**Finding the pressure that gives NaBr (rock salt) the required band gap**

To find the pressure that gives NaBr (rock salt) a band gap of 4.31 eV (within 0.01 eV), we ran a series of PBEsol calculations in GPAW 26.7.0. Only the settings 0, 0.5, 1, 1.5 and 2 GPa can be used here, so any value in between has to be judged from these runs.

Run 1 is at 0 GPa and yields 4.08 eV. We began at the edge of the range of settings, and the value fell short. The search can only continue on the remaining side, and the next candidate is 0.5 GPa, giving 4.14 eV. A straight line through the last two runs reaches the target at about 1.92 GPa. The nearest available setting is 2 GPa, which gives 4.31 eV. That result is close enough to the target, and the search ends.